For 8 crystals that contain beryllium, the question is which one reaches a minimum direct gap of 4.68 eV within 0.10 eV. One candidate after another is calculated with PBEsol, using Quantum ESPRESSO 7.5.

Values of the mean nearest-neighbour distance, taken from earlier calculations, are shown for every candidate in the table.

```
candidate,mean nearest-neighbour distance (Å)
ZnBe3O4 (I-42m),1.69
BeSeO4 (I-4),1.63
LiBeP (P4/nmm),2.33
BeAg2SiO4 (Pc),1.81
Be2Cd3Se4S (I-4m2),2.42
KBeSb (P6_3mc),2.74
BeSe (wurtzite),2.22
Be2Cd2TeSe3 (P3m1),2.38
```

Among crystals that contain beryllium, a larger mean nearest-neighbour distance has mostly gone with a smaller minimum direct gap in earlier results. The choice of candidate follows this.

First in line is KBeSb. Its calculated minimum direct gap is 0.57 eV. A smaller mean nearest-neighbour distance is needed after this low result, and ZnBe3O4, at 1.69 Å, is calculated next, giving 4.39 eV. This is too low, so a crystal with a smaller mean nearest-neighbour distance comes next: BeSeO4, whose mean nearest-neighbour distance is 1.63 Å. It gives 4.64 eV. The result matches the target of 4.68 eV within the tolerance, so this is the crystal that was looked for.